Which of 11 crystals that contain ruthenium has a net spin moment per atom of 0.54 μB, within 0.06 μB? We calculate the net spin moment per atom for one candidate at a time, with PBE+U in VASP 6.6.1.

The table lists the volume per atom of each candidate as obtained in earlier calculations.

| candidate | volume per atom (Å³) |
|---|---|
| Gd2AgRuO6 (P2_1/c) | 13.4 |
| LiMnRuO4 (Imma) | 11.2 |
| EuRu4P2 (P4_2/mnm) | 15.5 |
| Sr3CoRuO6 (C2/c) | 13.8 |
| Gd3Ru6Sn2B2 (P-62m) | 18.3 |
| SrCo3Ru4O12 (Im-3) | 10.7 |
| NaMnRuO4 (P4_322) | 12.2 |
| Gd2Ru3Sn9 (Cmcm) | 22.4 |
| Eu2Mn9Ru5 (I-42m) | 16.1 |
| Eu4Sc7Ru4 (Fm-3m) | 22.6 |
| EuRu2GeC (Cmcm) | 16.6 |

The choice is guided by earlier results for crystals that contain ruthenium: there, a larger volume per atom mostly means a larger net spin moment per atom. Gd2AgRuO6 comes first and gives 0.00 μB. Too low. We move to a larger volume per atom and take Eu2Mn9Ru5 (16.1 Å³), which gives 0.56 μB. That matches the target of 0.54 μB, so this crystal is the one sought. The search ends after two runs.